Screening crystals of space group R-3 by their electronic permittivity

We wish to identify which of 15 crystals of space group R-3 comes within 0.20 of an electronic permittivity of 1.96. Each candidate is calculated separately in the unnamed code with PBEsol. For each candidate, the minimum direct gap is known from earlier calculations and is shown below.

```
candidate  minimum direct gap (eV)
Ba2ScBiO6                      1.9
MgGeO3                         4.1
ScAl3O6                        5.2
CaPbO3                         1.8
NbGaF6                         3.3
Al3InO6                        3.9
La2CdSiO6                      4.1
La2MgHfO6                      4.4
TeSO6                          1.5
Li2TaNbO6                      3.0
ZnSnO3                         1.5
CaTiO3                         3.7
Lu2CdSiO6                      3.7
WTeO6                          2.4
RbPF6                          7.3
```

It helps to know a trend seen in earlier results for crystals of space group R-3: a larger minimum direct gap usually comes with a lower electronic permittivity. We rely on this trend when picking candidates.

For the first run we choose Al3InO6, and obtain 3.53. This is too high, so we next choose a crystal with a larger minimum direct gap: La2MgHfO6, whose minimum direct gap is 4.4 eV. It gives 4.79. The result for La2MgHfO6 has moved away from the target, contrary to the rule of thumb. This shows that the minimum direct gap is not the only factor that matters. We are above the target, so we look for a larger minimum direct gap. The choice falls on RbPF6, with 7.3 eV, which gives 1.91. This crystal meets the target within the tolerance, which concludes the search.